In this exercise we look for the biaxial strain in the (001) plane at which Sr4CoCuN4 (C2/m) has a volume per atom of 18.47 Å³, within 0.02 Å³. The calculations are done with r2SCAN in VASP. We are restricted to the settings -0.5, 0, +0.5 and +1 %, and no other runs can be performed.

We begin at 0 % and obtain 18.25 Å³.

At this stage the value is too low. It is known that stretching a crystal usually gives it more volume, and so the setting +1 % should bring the value closer to the target. The run gives 18.46 Å³. This falls within the tolerance, and with it the search ends after two runs in all.